## Search over strain along [110] under uniaxial stress for a target transverse strain of Ge3Sn (P-4m2)

For Ge3Sn (P-4m2), the strain along [110] under uniaxial stress is sought at which the transverse strain equals 0.878 % to within 0.080 %. The runs were made in UPET 0.3.1 with PET-OMAD-S. Runs are possible at -2.4, -1.2, +1.2 and +2.4 % and at no other settings.

A first run was made at +2.4 %, giving -0.767 %. The result so far is too low. Given that a crystal that is stretched in one direction usually shrinks across it, the appropriate next setting is +1.2 %, and the value obtained with it is -0.395 %. A linear estimate from the last two runs places the target near -2.9 %. The closest available setting is -2.4 %, where 0.828 % was obtained. The tolerance is met, so the search is ended here.

The table below lists every run described above, in chronological order.

\begin{tabular}{lr}
\hline
strain (\%) & transverse strain (\%) \\
\hline
2.4 & -0.767 \\
1.2 & -0.395 \\
-2.4 & 0.828 \\
\hline
\end{tabular}